This entry searches 14 crystals of space group Pm for one with a minimum direct gap of 0.590 eV, allowing 0.060 eV. I calculate candidates in turn with PBEsol, using VASP. Below, the candidates are listed with their volume per atom, taken from earlier calculations.

| candidate | volume per atom (Å³) |
|---|---|
| MgZnSn2O6 | 11.806 |
| Sc2GaInN4 | 13.705 |
| Al3InAs4 | 24.115 |
| Cd3HgTe4 | 34.339 |
| Pb4Te3S | 31.595 |
| Be3CdO4 | 9.471 |
| Ta2NbSbO10 | 16.517 |
| KAgH2O2 | 13.027 |
| Hg2Pb2TeSe3 | 31.077 |
| Mg2Zn2Te3Se | 28.960 |
| Ge6Te2Se3S | 22.841 |
| AlGa2InAs2P2 | 22.722 |
| Y2GaAsN4 | 15.122 |
| MoSnO5 | 13.464 |

For crystals of space group Pm, earlier results suggest that a larger volume per atom mostly goes with a smaller minimum direct gap, and the choice of candidates follows this.

I start with Sc2GaInN4, which gives 1.666 eV. The result is above the target. I turn to a crystal with a larger volume per atom, Mg2Zn2Te3Se (28.960 Å³), which gives 0.749 eV. A linear estimate from the last two results gives a volume per atom of about 31.605 Å³. The closest remaining candidate is Pb4Te3S (31.595 Å³). Its result is 0.404 eV. A straight line through the last two results puts the target at a volume per atom of about 30.174 Å³. Of those left, Hg2Pb2TeSe3 comes nearest (31.077 Å³). It gives 0.572 eV. That matches the target of 0.590 eV, and the search stops after four runs.